Setting share of Zn replaced by Mg to obtain a target volume per atom for Zn6TeSe3S2 (Pm)

The aim was to find the share of Zn replaced by Mg at which the volume per atom of Zn6TeSe3S2 (Pm) reached 25.994 Å³, within 0.200 Å³. Calculations with PBEsol in VASP were used to answer this. The workflow allowed runs at 0, 16.7, 50, 83.3 and 100 % and at no other settings.

The first run, at 16.7 %, gave 22.763 Å³. The value was below the target. Since one run gave no direction, a second run followed at 50 %, giving 23.991 Å³. The last step had gone the right way but not far enough, so the next run was made at 100 %, further on. It gave 25.922 Å³. The tolerance was met at this point, and the search ended.